Which of 15 crystals that contain nickel has a maximum zone-centre phonon frequency without LO shift of 228.6 cm⁻¹, within 10.0 cm⁻¹? We calculate the maximum zone-centre phonon frequency without LO shift one candidate at a time with SevenNet-0 in SevenNet 0.13.0. From earlier calculations, the mean nearest-neighbour distance of every candidate is already known:

<table>
<tr><th>candidate</th><th>structure</th><th>mean nearest-neighbour distance (Å)</th></tr>
<tr><td>Fe2Ni5Pt</td><td>Pmmm</td><td>2.488</td></tr>
<tr><td>Co2NiPd</td><td>Pmmm</td><td>2.461</td></tr>
<tr><td>Co2NiPt3</td><td>C2/m</td><td>2.636</td></tr>
<tr><td>Al3NiAg</td><td>P3m1</td><td>2.495</td></tr>
<tr><td>MnFeNi9Pt</td><td>P4mm</td><td>2.485</td></tr>
<tr><td>NiRu2</td><td>P-3m1</td><td>2.610</td></tr>
<tr><td>Ni2AuSn</td><td>Heusler</td><td>2.687</td></tr>
<tr><td>Ni2Mo</td><td>P6_3/mmc</td><td>2.448</td></tr>
<tr><td>Fe2NiRu</td><td>P4/mmm</td><td>2.525</td></tr>
<tr><td>ZrNiSi2</td><td>Pmn2_1</td><td>2.489</td></tr>
<tr><td>CoNiCu2</td><td>I-4m2</td><td>2.517</td></tr>
<tr><td>AlNiCuAg</td><td>F-43m</td><td>2.603</td></tr>
<tr><td>Ni3PtSiGe3</td><td>Pm</td><td>2.392</td></tr>
<tr><td>Ga2Ni2N</td><td>P4/mmm</td><td>2.074</td></tr>
<tr><td>CrNiO2</td><td>P3m1</td><td>2.085</td></tr>
</table>

The choice is guided by earlier results for crystals that contain nickel: where the mean nearest-neighbour distance is larger, the maximum zone-centre phonon frequency without LO shift is mostly lower.

Starting from Fe2Ni5Pt, the calculated maximum zone-centre phonon frequency without LO shift is 248.8 cm⁻¹. With the result too high, we turn to CoNiCu2, which has a larger mean nearest-neighbour distance (2.517 Å). Result: 231.9 cm⁻¹. This crystal is the one sought, so the search ends after two runs.